The search covers 13 crystals that contain sodium, looking for a volume per atom of 26.02 Å³ within 0.80 Å³, and each candidate is calculated individually with PET-OMat-S in UPET.

The table below gives the mean atomic mass of each candidate, which is already available.

```
candidate,mean atomic mass (u)
NaPb5 (P-42_1m),176.50
Rb2Na2PCl (R-3m),47.22
Na3LiI4 (R-3m),72.94
Na4Zn3HgAs4 (I-42m),65.70
NaPbSb (P4/nmm),117.32
Na2Cu3AgCl6 (P31m),46.43
NaLi2LaBi2 (P-3m1),98.96
KNaGe7 (P3m1),63.39
Na2CoRuO4 (C2/m),33.75
Na6MnO4 (P6_3mc),23.35
NaCu4S3 (P4/mmm),46.67
NaLaPI (P4/mmm),79.94
Na3Li4AgSe4 (P-43m),43.37
```

In earlier results for crystals that contain sodium, those with a higher mean atomic mass have mostly had a larger volume per atom as well, and this guides the choice here. First up is Na2CoRuO4, with a result of 11.07 Å³. That is too low, so the next candidate should have a mean atomic mass that is higher: NaLi2LaBi2, with 98.96 u. It gives 26.29 Å³. This is the one we were after, which ends the search after two runs.